Crystals of space group Pnma screened for a given Grüneisen parameter

The question was which of 12 crystals of space group Pnma would give a Grüneisen parameter of 1.027, with a tolerance of 0.040. Candidates were calculated one after the other with PBEsol in VASP 6.6.1.

The table below gives the bulk modulus for each candidate, taken from calculations made earlier.

```
candidate,bulk modulus (GPa)
ZrPtSi,200
ZrNiSi,176
Sr2Pb,23
ZrPdSi,177
HfNiSi,187
CuAsS,79
BaBr2,28
PtSi,197
LaGe,71
HfWSi,214
NbPdSi,214
PdSi,172
```

The choice of the next candidate followed earlier results for crystals of space group Pnma, in which a higher bulk modulus was mostly accompanied by a larger Grüneisen parameter.

The calculation for the first candidate, PdSi, gave 1.741. With the result too high, we chose Sr2Pb, whose bulk modulus of 23 GPa was lower. Its calculation gave 1.034. With this result close enough to 1.027, the search among the crystals was complete.